The aim is to find, among 14 crystals that contain aluminium, one with an effective electron mass of 0.681 mₑ to within 0.040 mₑ. Each candidate was calculated in turn with LDA in the unnamed plane-wave code. From earlier calculations, the candidates have the following band gaps:

| candidate | band gap (eV) |
|---|---|
| LaHfAlPbO6 (F-43m) | 3.105 |
| AlGa3P4 (P-43m) | 1.418 |
| ScAlGaInO6 (Cm) | 2.565 |
| LaNb2AlO8 (C2) | 3.035 |
| LaLuAl2O6 (P4/mmm) | 3.178 |
| InAlN2 (P-3m1) | 1.259 |
| YAl2N3 (P-3m1) | 0.428 |
| AlGa2InO6 (R3) | 2.911 |
| AlGaIn2O6 (P-6m2) | 2.016 |
| SrZrAl2O6 (I-42m) | 2.844 |
| ScAl2GaO6 (R3) | 4.714 |
| ScAlO3 (R-3c) | 4.035 |
| Ti2AlPt2P (R3m) | 0.596 |
| LuYAl2O6 (I-42m) | 3.716 |

The choice is guided by earlier results for crystals that contain aluminium: in these, a larger band gap usually comes with a larger effective electron mass. Starting with LaLuAl2O6, we obtain 0.488 mₑ. Too low. A larger band gap should help, so LuYAl2O6 (3.716 eV) comes next, giving 0.664 mₑ. So this is the one, and the search is complete after two runs.